For Hg3Te2Se (I-4m2), which pressure brings the density to 8.372 g/cm³? We accept a result within 0.040 g/cm³. Calculations are done with PBEsol, using CP2K 2026.2. The setting is limited to a fixed set. It can take 0, 2, 4 and 6 GPa, and nothing in between.

The first run is at 0 GPa. It gives 7.774 g/cm³. So far the value is too low. Physics helps here: pressure raises the density. The next run therefore uses 2 GPa and gives 8.098 g/cm³.

Draw a straight line through the last two points. It hits the target near 3.7 GPa. The next run is at 4 GPa and gives 8.378 g/cm³. The tolerance is met, and no further run is needed.

Table of runs, in the order made:

| pressure (GPa) | density (g/cm³) |
|---|---|
| 0 | 7.774 |
| 2 | 8.098 |
| 4 | 8.378 |